# Biaxial strain in its plane as a control on the band gap of MgSnO2 (single layer)

Using r2SCAN in GPAW, we look for the biaxial strain in its plane that brings the band gap of MgSnO2 (single layer) to 2.663 eV, within 0.009 eV. We treat the settings as a discrete list: -2, -1, 0, +1 and +2 %. A run at any value outside this list is not possible.

The first run, at -1 %, gives 2.536 eV. The value lies below the target. A single run gives no direction, so we add a second run at -2 %, which gives 2.492 eV.

If we draw a straight line through the last two results, it hits the target near +1.9 %. At +2 %, the nearest setting, we obtain 2.668 eV. The run at +2 % yields 2.668 eV and so meets the target of 2.663 eV.